**Finding the biaxial strain in the (0001) plane that gives InAgO2 (R-3m) a chosen volume per atom**

This section finds the biaxial strain in the (0001) plane at which InAgO2 (R-3m) has a volume per atom of 14.88 Å³, within 0.05 Å³. The runs use PBEsol in Quantum ESPRESSO 7.5. The available runs are limited to 0, +1.5, +3 and +4.5 %.

Starting at 0 %, the value is 14.57 Å³. The next run uses +3 % and gives 15.20 Å³. This choice follows from the last result, which was too low, and from the fact that stretching a crystal usually gives it more volume. A straight line through the last two points crosses the target at about +1.5 %. The run at +1.5 %, the nearest setting, gives 14.89 Å³. The target is met at +1.5 %, with 14.89 Å³. In total, three runs were made.